### Search over pressure for a set band gap in SrCaZr2O6 (P4/mmm)

The target is a band gap of 3.41 eV for SrCaZr2O6 (P4/mmm), with a tolerance of 0.01 eV. The setting varied is pressure. Each run is an optB88-vdW calculation in SIESTA 5.4.2. All calculations start from structures that had been relaxed with PBEsol. No setting other than 0, 5, 10, 15 and 20 GPa is open for a run.

The first run, at 20 GPa, gives 3.48 eV. The first run sat at the edge of the available settings. It came out too high. Settings on only one side are left to try. The run with 15 GPa gives 3.45 eV. The next setting comes from a straight line through the last two runs, which gives about 8.3 GPa. The nearest available choice is 10 GPa. The run there gives 3.41 eV. The result meets the target within the tolerance. No further runs are needed.